Using PBEsol+DMFT in w2dynamics, we calculate the Sommerfeld coefficient of 10 crystals of two elements one at a time until we find one that reaches 3.05 mJ/(K²·mol of atoms) within 0.20 mJ/(K²·mol of atoms). All crystal structures had first been relaxed with r2SCAN, and the calculations were then carried out on those structures. DMFT describes the paramagnet at 600 K. Before starting, we list the quasiparticle mass enhancement of each candidate, which is known from earlier calculations.

```
candidate	structure	mass enhancement
NiPt	CsCl type	1.53
Pd7W	Fm-3m	1.05
RuSi	CsCl type	1.06
TiSi2	Fddd	1.10
Nb3Au	Cmmm	1.10
Pd2W	I4/mmm	1.02
VCo3	Cu3Au type	1.49
Mn2Al	I4/mmm	1.47
TiSi2	Cmcm	1.10
InNi3	P6_3/mmc	1.87
```

Earlier results for crystals of two elements show that those with a larger quasiparticle mass enhancement mostly have a larger Sommerfeld coefficient, and this guides our choice among the candidates. We start with Pd7W, whose Sommerfeld coefficient comes out as 1.20 mJ/(K²·mol of atoms). Since the value is too low, the search turns to a larger quasiparticle mass enhancement, choosing TiSi2 (Fddd) (1.10). It gives 0.97 mJ/(K²·mol of atoms). The result for TiSi2 (Fddd) moved away from the target, against the rule of thumb, so the quasiparticle mass enhancement is evidently not all that counts. We nevertheless continue the search. To raise the result, a candidate with a larger quasiparticle mass enhancement is selected: Mn2Al (1.47), giving 2.99 mJ/(K²·mol of atoms). The search ends with Mn2Al, whose value of 2.99 mJ/(K²·mol of atoms) meets the target after three runs.